The transverse strain of ZnS (P6_3mc) is to be brought to 0.86 %, within 0.09 %, by choosing the strain along [11-20] under uniaxial stress. Calculations use r2SCAN in VASP. Only the settings -3, -1.5, +1.5 and +3 % are available for calculation.

The search starts at −1.5 %, which gives 0.42 %. The last result was too low. The relevant physical fact is that a crystal that is stretched in one direction usually shrinks across it. Accordingly, −3 % was chosen next. This run gave 0.84 %. The target is met within the tolerance. The search ends with this run.